This part looks for a crystal among 11 crystals that contain sulfur whose mean nearest-neighbour distance is 2.4912 Å, with a tolerance of 0.0100 Å. Candidates are calculated one after the other with MACE-MPA-0, using MACE 0.3.16. The table below lists the known mean atomic mass for each of the candidates.

| candidate | mean atomic mass (u) |
|---|---|
| CsErS4 (P4/nbm) | 71.40 |
| LiTa2AgS6 (Cmmm) | 66.91 |
| Mg2CdSe2S (Imm2) | 58.50 |
| MgCdSeS (P3m1) | 61.94 |
| Zn7HgS8 (P3m1) | 57.17 |
| CaCdHg6S8 (P-42m) | 100.78 |
| Ca2SO (Pmma) | 32.05 |
| NaLiMn2S4 (Pm) | 33.51 |
| CaBeSeS (P3m1) | 40.03 |
| LiBS2 (R3m) | 20.47 |
| Mg4Se3S (Cc) | 45.77 |

Among crystals that contain sulfur, a higher mean atomic mass has mostly been found together with a larger mean nearest-neighbour distance in earlier results, so this helped decide which candidate to try next.

The search starts with NaLiMn2S4, which gives 2.2936 Å. This is too low, so the next candidate has a higher mean atomic mass: Zn7HgS8, with 57.17 u. It gives 2.3718 Å. A straight line through the two latest results points to a mean atomic mass near 93.30 u. The remaining candidate closest to this is CaCdHg6S8 (100.78 u). The calculation yields 2.6017 Å. The last two results give a straight line. The target lies at a mean atomic mass of about 79.82 u. Of the candidates left, CsErS4 is closest (71.40 u). It gives 2.4922 Å. This is within the tolerance of the target, so this crystal is the one that was looked for.